### MgSe (zinc blende): setting the volume per atom by share of Mg replaced by Cd

The question is which share of Mg replaced by Cd brings the volume per atom of MgSe (zinc blende) to 25.8 Å³, within 0.1 Å³. Calculations with LDA in Quantum ESPRESSO answer it. The set of possible settings is limited to 0, 25, 50 and 75 %.

Run one is at 0 %. It gives 25.3 Å³.

The first setting lay at the edge of the range. The resulting value was too low. The search could only continue in one direction. It continued with 25 %. The value there is 25.8 Å³. The target is met at 25 %, with 25.8 Å³. In total, two runs were needed.